### Determination of the pressure yielding a specified mean nearest-neighbour distance for HgSiO3 (C2/m)

The question is at which pressure the mean nearest-neighbour distance of HgSiO3 (C2/m) comes to 1.8408 Å, within 0.0008 Å. It was answered by calculations with PBE using SIESTA. Only the values 0, 2, 4 and 6 GPa can be sampled in the calculations.

The calculation at 6 GPa, the first of the series, gave 1.8315 Å. Because pressure usually brings the atoms closer together, a value that is too low indicates on which side the next setting should lie. Accordingly, 4 GPa was tried, with a result of 1.8361 Å.

A straight line through the last two runs reaches the target at about 2.0 GPa. The nearest available setting, 2 GPa, gave 1.8409 Å. With this, the target was reached to within the tolerance after three runs in total.